Finding the biaxial strain in the (001) plane that gives CsW2O6 (Fd-3m) the wanted density

The task is to find the biaxial strain in the (001) plane that brings the density of CsW2O6 (Fd-3m) to 6.67 g/cm³, within 0.01 g/cm³, using MACE-MPA-0 in MACE. The runs available to us cover 0, +1, +2 and +3 %, and nothing in between.

At 0 %, the first calculation comes out at 6.76 g/cm³.

With the value too high, and given that stretching a crystal usually lowers its density, the next setting to try is +1 %. It gives 6.67 g/cm³.

That is within the tolerance, so we stop.